This section follows a search among 9 crystals that contain bismuth for a Fermi velocity of 6.6 ×10⁵ m/s, within 0.2 ×10⁵ m/s, in which the candidates are calculated one at a time with PBEsol in VASP. What is known in advance is the mean atomic mass of each candidate, set out below.

| candidate | structure | mean atomic mass (u) |
|---|---|---|
| AlInBi2 | R-3m | 139.94 |
| LiTbBi | half-Heusler | 124.95 |
| ZrCdBi2 | R-3m | 155.40 |
| SrZrBi2 | R-3m | 149.20 |
| CuPd2Bi | P-6m2 | 121.34 |
| BiO2 | fluorite | 80.33 |
| GaBiN2 | P-4m2 | 76.68 |
| TiCdBi2 | R-3m | 144.56 |
| AuBi | P4/mmm | 202.97 |

Among crystals that contain bismuth, a higher mean atomic mass has mostly gone together with a higher Fermi velocity in earlier results. The search makes use of this tendency.

Taking GaBiN2 as the first candidate, we obtain a Fermi velocity of 3.7 ×10⁵ m/s.

This is too low, so a crystal with a higher mean atomic mass comes next: CuPd2Bi, whose mean atomic mass is 121.34 u. It gives 6.6 ×10⁵ m/s.

This meets the target 6.6 ×10⁵ m/s within the tolerance, and the search among the crystals concludes after two runs.